For Os (hcp), we search for the biaxial strain in the (11-20) plane that yields a volume per atom of 14.266 Å³, allowing a deviation of 0.030 Å³. Each trial is a calculation with PBE in the unnamed plane-wave code. In answering it, we can draw only on calculations at 0, +1, +2 and +3 %, the settings at which runs are possible.

Starting at +2 %, we obtain 14.694 Å³.

The result up to this point is too high. It is known that stretching a crystal usually gives it more volume, so the setting has to be shifted accordingly, and with 0 % the calculation gives 14.272 Å³.

That is within the tolerance around the target of 14.266 Å³, which brings the search to an end.